Goal: a maximum zone-centre phonon frequency without LO shift of 377.95 cm⁻¹ for TaNbP2 (Imm2), within 0.50 cm⁻¹, by tuning the biaxial strain in the (010) plane. Calculations: PET-OMat-S in UPET. Runs are possible at -1, -0.5, 0, +0.5 and +1 % and at no other setting.

At 0 % the result is 382.67 cm⁻¹. The value is above the target. To find out which way to move, I ran +0.5 %, which gives 380.48 cm⁻¹. The linear estimate from the last two runs is about +1.08 %. I used +1 %, the closest setting, and got 377.92 cm⁻¹. Close enough to 377.95 cm⁻¹. Search done.